The aim of this part was to find the pressure at which the volume per atom of MoSe2O9 (Cmmm) reached 12.180 Å³, within 0.030 Å³. To answer this, calculations were run with PET-MAD-S 1.6 in UPET. Because runs were possible at 0, 3, 6 and 9 GPa only, the search was restricted to this set of settings.

The first run, at 0 GPa, gave 12.808 Å³. At this point the value was too high. From physics, pressure lowers the volume per atom. Following this, 3 GPa was run next and gave 12.578 Å³. A linear estimate from the last two runs put the target at about 8.2 GPa. The closest setting available was 9 GPa, and the run there gave 12.185 Å³. This was within the tolerance of the target, so the search ended.

The following table summarises the runs described above in the order in which they were performed.

| pressure (GPa) | volume per atom (Å³) |
|---|---|
| 0 | 12.808 |
| 3 | 12.578 |
| 9 | 12.185 |